**Searching films with (10-11) faces for a wanted surface energy**

We're looking through 15 films with (10-11) faces for a surface energy of 2.036 J/m², with a tolerance of 0.060 J/m². The surface energy of each candidate is calculated with PET-OMat-S in UPET as we go.

From earlier calculations we already know the mean nearest-neighbour distance of each candidate:

```
candidate        crystal structure    film  mean nearest-neighbour distance (Å)
Sn4As3(10-11)                 R-3m   7.2 Å                                2.772
Ir3W(10-11)               P6_3/mmc   9.7 Å                                2.660
K3P(10-11)                P6_3/mmc   8.9 Å                                3.325
CaAl2Ge2(10-11)              P-3m1   6.5 Å                                2.599
Sn4P3(10-11)                  R-3m   3.5 Å                                2.670
ThCd2(10-11)                P6/mmm   8.0 Å                                3.062
Li2HfN2(10-11)               P-3m1   7.5 Å                                1.941
MoB2(10-11)                 P6/mmm   6.1 Å                                1.901
Ni2Cu3(10-11)                 R-3m   4.4 Å                                2.373
CrB2(10-11)                 P6/mmm   5.8 Å                                1.845
Cu3Pd2(10-11)                 R-3m   9.3 Å                                2.525
SrZn2Sb2(10-11)              P-3m1  13.8 Å                                2.821
NbB2(10-11)                 P6/mmm  12.5 Å                                1.981
Ag2Au(10-11)             CdI2 type   9.6 Å                                2.899
AlCu4(10-11)                  R-3m   9.2 Å                                2.481
```

Going by earlier results for films with (10-11) faces, those whose mean nearest-neighbour distance is larger mostly have a surface energy that is lower. That steers the next pick.

1. First up is Cu3Pd2(10-11), at 1.531 J/m².
2. This undershoots. The search turns to Ni2Cu3(10-11), whose mean nearest-neighbour distance is smaller at 2.373 Å. The result is 2.012 J/m².

That matches 2.036 J/m², so the search ends here after two runs.